The question here is which strain along [100] under uniaxial stress gives Ti3SeS2 (Cm) a transverse strain of 0.171 %, to within 0.030 %. Calculations with PBEsol, run in the unnamed plane-wave code, are used to answer it. We can perform runs at -1.6, -0.8, +0.8 and +1.6 %, but at no other settings.

Starting at -1.6 %, the result is 0.331 %.

So far the result is too high. It is known that a crystal that is stretched in one direction usually shrinks across it. The search therefore continues with -0.8 %, and the calculation returns 0.161 %. The deviation from the target is now within the tolerance. The search therefore ends after two runs.